### Finding the pressure at which ZnS (P6_3mc) attains a chosen density

At what pressure does ZnS (P6_3mc) reach a density of 4.369 g/cm³, within 0.010 g/cm³? I addressed this with a series of PBEsol calculations in Quantum ESPRESSO. Calculations can be carried out only at the following settings: 0, 1.5, 3 and 4.5 GPa.

The initial calculation at 0 GPa resulted in 4.222 g/cm³. The value obtained so far was too low. Since pressure raises the density, I chose 1.5 GPa as the next setting, which gave 4.299 g/cm³. From a linear estimate through the last two points, the target should lie at roughly 2.9 GPa. I chose 3 GPa as the nearest available setting, which gave 4.372 g/cm³. With this value inside the tolerance, I stopped the search after three runs in total.